This search looks for the biaxial strain in the (001) plane at which the volume per atom of ZrTiSi2 (Pmn2_1) comes to 16.04 Å³, within 0.02 Å³, using PBEsol in VASP 6.6.1. Only the settings -0.5, 0, +0.5 and +1 % are available for runs.

At 0 %, the first calculation yields 15.92 Å³.

Because stretching a crystal usually gives it more volume, a result that is too low points to +0.5 % as the next setting. That run gives 16.04 Å³.

The result matches the target of 16.04 Å³ within the tolerance, and the search stops after two runs.